Worked example: choosing from crystals of three elements by minimum direct gap

Worked exercise: from a list of 14 crystals of three elements, identify one with a minimum direct gap of 1.740 eV, give or take 0.200 eV. The calculations use HSE06@PBE in GPAW and are done one by one. Before these calculations were made, each structure was relaxed using PBE.

The known mean atomic masses of the candidates are these.

| candidate | structure | mean atomic mass (u) |
|---|---|---|
| Al5GaAs6 | P31m | 54.51 |
| CdSnF6 | R-3 | 43.14 |
| Na3Li3P2 | P3m1 | 18.97 |
| AlGa5N6 | P31m | 38.30 |
| K3SI | R3 | 55.25 |
| TlAgSe | Pnma | 130.41 |
| BaPtF6 | R-3 | 55.80 |
| Si6GeC5 | P31m | 25.10 |
| SrMg2Bi2 | P-3m1 | 110.84 |
| RbAsF6 | R-3 | 34.30 |
| ZrWO5 | I4mm | 50.72 |
| LiBiO2 | R-3m | 61.98 |
| Ga2AsP | Pmn2_1 | 61.34 |
| ZnCdSe2 | Pmn2_1 | 83.93 |

Among crystals of three elements, a higher mean atomic mass has mostly gone with a smaller minimum direct gap in earlier results, and this guides which candidate to try. Starting with K3SI, the calculation gives 2.727 eV. Since the value is too high, we choose LiBiO2, with a higher mean atomic mass of 61.98 u, and obtain 2.483 eV. A straight line through the last two results puts the target at a mean atomic mass of about 82.47 u. Of the candidates left, ZnCdSe2 (83.93 u) comes nearest, and it gives 1.542 eV. The answer is ZnCdSe2, which gives 1.542 eV. This took three runs.